# Searching crystals of four elements for a crystal with the volume per atom I need

The aim is to find, among 15 crystals of four elements, a crystal whose volume per atom is 9.857 Å³ to within 0.700 Å³. Each candidate is calculated in turn with PET-OMAD-S+D3(BJ) using UPET.

The mean atomic mass is already known for every candidate and is listed below.

| candidate | structure | mean atomic mass (u) |
|---|---|---|
| YSc2InN4 | C2/m | 43.7 |
| Al4TeSe2S | P3m1 | 53.2 |
| ScGa2In3As6 | Cm | 81.5 |
| CsKPtF6 | F-43m | 53.5 |
| Ga5SbAs2P2 | Cm | 68.2 |
| K4I2BrCl | P2_1/m | 65.7 |
| SnBiSbS4 | I-4m2 | 82.5 |
| Y2Sc4InN7 | I4mm | 40.8 |
| LiGaSeS | P2/m | 46.9 |
| AlGa3BiAs3 | Amm2 | 83.7 |
| ScSbTe2Se | P2_1/m | 100.2 |
| ZrHf2GeO8 | Amm2 | 54.1 |
| NaInCd2Se4 | I-42m | 84.8 |
| Sc2AlGa2N5 | R3m | 32.6 |
| Ba2ZrPbO6 | P4/mmm | 66.9 |

Earlier results for crystals of four elements show that those with a higher mean atomic mass mostly have a larger volume per atom, which helps guide the choice of the next candidate. The first candidate is Ga5SbAs2P2, and its volume per atom comes out at 21.892 Å³. The result is too high, so a crystal whose mean atomic mass is lower comes next. That is Y2Sc4InN7 (40.8 u), which gives 12.029 Å³. A linear estimate from the last two results points to a mean atomic mass of roughly 34.8 u. The nearest remaining crystal is Sc2AlGa2N5 (32.6 u), and its result is 9.664 Å³. This is the crystal we were looking for, so the search stops here.